The question is which of 8 films that contain lanthanum reaches an ionisation energy of 6.215 eV, within 0.090 eV. We answer it by calculating one candidate after the other with PBE0@PBE in GPAW. We did not relax the structures with the same method: that step had already been done with PBEsol. The band gap of each candidate is known from earlier calculations and is listed below.

<table>
<tr><th>candidate</th><th>crystal structure</th><th>film</th><th>band gap (eV)</th></tr>
<tr><td>LaTaSi2O8(100)</td><td>I-4m2</td><td>6.9 Å</td><td>5.84</td></tr>
<tr><td>La2CdSnO6(001)</td><td>P2_1/c</td><td>9.0 Å</td><td>4.01</td></tr>
<tr><td>LaNbO4(001)</td><td>I4_1/a</td><td>8.6 Å</td><td>6.70</td></tr>
<tr><td>LaTaO4(010)</td><td>C2/c</td><td>17.1 Å</td><td>6.48</td></tr>
<tr><td>LaSbO4(100)</td><td>Pbcn</td><td>8.1 Å</td><td>4.94</td></tr>
<tr><td>LaAlO3(11-20)</td><td>R-3c</td><td>10.7 Å</td><td>6.24</td></tr>
<tr><td>Ba2LaSbO6(010)</td><td>C2/m</td><td>6.1 Å</td><td>4.24</td></tr>
<tr><td>LaYO3(010)</td><td>P2_1/m</td><td>3.8 Å</td><td>5.30</td></tr>
</table>

Among films that contain lanthanum, a larger band gap has mostly gone together with a higher ionisation energy in earlier results, and this guides our choice.

1. Starting with LaTaO4(010), we obtain 8.486 eV.
2. This is too high, so we turn to a crystal with a smaller band gap: Ba2LaSbO6(010), whose band gap is 4.24 eV. It gives 6.152 eV.

That is close enough to the target of 6.215 eV, so this crystal is our answer.